The search covers 9 crystals that contain copper and seeks a formation energy of −1.2665 eV/atom, within 0.0200 eV/atom. The formation energy of each candidate is calculated separately with r2SCAN in GPAW. Earlier calculations provide the volume per atom for all candidates. These values are collected below.

<table>
<tr><th>candidate</th><th>structure</th><th>volume per atom (Å³)</th></tr>
<tr><td>Nb3Cu</td><td>Cu3Au type</td><td>16.529</td></tr>
<tr><td>VCu3Se4</td><td>I-43m</td><td>18.071</td></tr>
<tr><td>ScCuSeS</td><td>Pmm2</td><td>22.539</td></tr>
<tr><td>AlCu</td><td>R-3m</td><td>13.402</td></tr>
<tr><td>In3Cu2Au2Sn</td><td>Pmm2</td><td>19.607</td></tr>
<tr><td>Cu3Te2</td><td>P4mm</td><td>19.636</td></tr>
<tr><td>TiCu4GeSe3S3</td><td>Cm</td><td>19.982</td></tr>
<tr><td>Cu2GeSe3</td><td>Cc</td><td>21.646</td></tr>
<tr><td>LiNi3Cu3Ge</td><td>Amm2</td><td>11.324</td></tr>
</table>

Among crystals that contain copper, a larger volume per atom mostly goes with a smaller value of formation energy, according to earlier results. The search makes use of this. For Cu3Te2, the first candidate, the calculation gives −0.0586 eV/atom. To bring the value down, the next candidate is Cu2GeSe3, with a larger volume per atom of 21.646 Å³. Its result is −0.2975 eV/atom. Too high a value calls for a larger volume per atom, so ScCuSeS (22.539 Å³) follows. It gives −1.2636 eV/atom. This crystal fulfils the condition, which concludes the search.